### Finding the biaxial strain in the (11-20) plane that gives BaO (NiAs type) the wanted volume per atom

Task: find the biaxial strain in the (11-20) plane at which the volume per atom of BaO (NiAs type) reaches 19.880 Å³, within 0.030 Å³. Each trial is a WC calculation in GPAW. The settings that can be run are -2.4, -1.6, -0.8 and 0 %, and nothing in between.

The search begins at −0.8 %, which gives 20.061 Å³.

So far the result is too high, and it is known that stretching a crystal usually gives it more volume. The search therefore continues with −1.6 % and obtains 19.893 Å³.

Since this is within the tolerance, no further runs are needed. In total the search took two runs.